Which of 10 crystals that contain manganese has a bulk modulus of 57.4 GPa, within 7.0 GPa? The bulk modulus is calculated with r2SCAN in GPAW, one candidate at a time.

The formation energy of every candidate has been calculated before. These values appear in the table.

| candidate | structure | formation energy (eV/atom) |
|---|---|---|
| MnAg3 | Cu3Au type | 0.076 |
| MnPd2Sn | Heusler | -0.522 |
| MnGa2 | P4/mmm | -0.170 |
| MnCo2Si | Heusler | -0.493 |
| MnPt3 | Cu3Au type | -0.491 |
| MnAl2 | P4/mmm | -0.174 |
| MnIn2 | P4/mmm | -0.048 |
| Mn3Pb | Cu3Au type | 0.196 |
| MnCo2Ge | Heusler | -0.288 |
| Sc3MnS4 | Pm-3m | -1.871 |

The choice is guided by earlier results. For crystals that contain manganese, a higher formation energy mostly means a lower bulk modulus. We start with Sc3MnS4, which gives 100.9 GPa. The result is above the target, so we pick a crystal with a higher formation energy. This is MnPd2Sn, with -0.522 eV/atom. It yields 140.9 GPa. With MnPd2Sn, the value went the wrong way. The formation energy alone does not decide the outcome. We go on. Since the result is too high, the next choice is Mn3Pb, with a higher formation energy of 0.196 eV/atom. The calculation gives 58.9 GPa. Its result meets the target of 57.4 GPa. This crystal is the answer.